**Share of Se replaced by Te and the lattice parameter b of Zn3HgSe4 (Cm)**

Calculations with PET-MAD-S 1.6 in UPET were used to find at which share of Se replaced by Te the lattice parameter b of Zn3HgSe4 (Cm) came to 4.3682 Å, within 0.0200 Å. The calculations could be set up only at the following settings: 0, 25, 50, 75 and 100 %.

A first run was made at 0 %, giving 4.0788 Å. The value from the first run, made at the edge of the available settings, was too low. This left settings on one side only. 25 % came next and gave 4.1623 Å. A straight line through the last two runs reached the target at about 87 %. The nearest available setting was 75 %, which gave 4.2990 Å. Still short of the target, the search went further in the same direction, to 100 %. The value there was 4.3795 Å. Since this lay within the tolerance, the search was complete.